# The biaxial strain in the (0001) plane at which Ga3InP4 (R3m) reaches the wanted volume per atom

In this part we want to find the biaxial strain in the (0001) plane at which the volume per atom of Ga3InP4 (R3m) reaches 20.89 Å³, within 0.10 Å³. To answer this we ran calculations with PBEsol in VASP. Our choice was restricted to the settings we could actually run, which were -3, -1.5, 0, +1.5 and +3 %.

The first run, at 0 %, gives 21.36 Å³.

Since stretching a crystal usually gives it more volume and our value was too high, it made sense to try -1.5 % next. That run gave 20.88 Å³.

That is within the tolerance, so the search stops here.

If we interpolate between our runs, the value would be exactly 20.89 Å³ at roughly -1.47 %.